## A search for surface energy among films with (11-20) faces

Among 12 films with (11-20) faces, which one reaches a surface energy of 1.7 J/m², within 0.1 J/m²? Calculations with LDA in VASP 6.6.1 go through them one at a time. From previous calculations, the mean nearest-neighbour distance of every candidate is known. The table lists them.

```
candidate	crystal structure	film	mean nearest-neighbour distance (Å)
Sc2InN3(11-20)	P3m1	6.9 Å	2.03
BN(11-20)	wurtzite	5.1 Å	1.45
Hf3TiC4(11-20)	R-3m	4.8 Å	2.18
Ga3SbP2(11-20)	P3m1	4.0 Å	2.33
WN(11-20)	WC type	10.0 Å	2.13
Ga2In2As3P(11-20)	R3m	6.1 Å	2.44
ZrMoCN(11-20)	P3m1	4.5 Å	1.99
LaY(11-20)	WC type	10.7 Å	3.40
CoAg(11-20)	WC type	9.2 Å	2.42
MgGaInO4(11-20)	R3m	5.0 Å	1.93
Ga3As2N(11-20)	P3m1	7.4 Å	2.15
LuCoTeSe(11-20)	P3m1	7.5 Å	2.45
```

Previous results for films with (11-20) faces point to a simple pattern. Where the mean nearest-neighbour distance is larger, the surface energy is mostly lower, and the search follows that.

Candidate one is Ga2In2As3P(11-20), and it gives 0.7 J/m². Too low, so the next pick has a smaller mean nearest-neighbour distance. That is Sc2InN3(11-20), at 2.03 Å, and it comes out at 1.7 J/m². That matches 1.7 J/m² closely enough, so this crystal is the one.